## Matching a target minimum direct gap within crystals of three elements

This search covers 12 crystals of three elements. The target minimum direct gap is 1.63 eV, within 0.10 eV. Candidates are calculated one after the other with PBE in the unnamed plane-wave code.

The candidates and their formation energy, as known from earlier calculations, are as follows.

```
candidate,formation energy (eV/atom)
TaNb3N4 (Pmm2),-1.11
YAlO3 (R-3c),-3.27
GaInN2 (I-42d),-0.13
Al2In3N5 (R3m),-0.35
TiSnO4 (P2_1),-2.15
K6BiSb (P-6m2),-0.40
In3BN4 (Cmc2_1),0.13
LuScO3 (R-3c),-3.29
LiInSe2 (Pna2_1),-0.88
TiGe3O8 (Immm),-1.92
BiFeO3 (R3c),-1.21
GaIn3O6 (R-3),-1.57
```

Guide for the search: in earlier results for crystals of three elements, the minimum direct gap is mostly smaller where the formation energy is higher.

1. Al2In3N5 is calculated first. The minimum direct gap is 0.40 eV.
2. The last result is too low, so the search moves to a lower formation energy. BiFeO3 (-1.21 eV/atom) gives 1.07 eV.
3. A straight line through the last two results puts the target at a formation energy of about -1.93 eV/atom. Closest among those left is TiGe3O8 (-1.92 eV/atom), which gives 1.63 eV.

This is the crystal we were looking for. No further candidate is needed.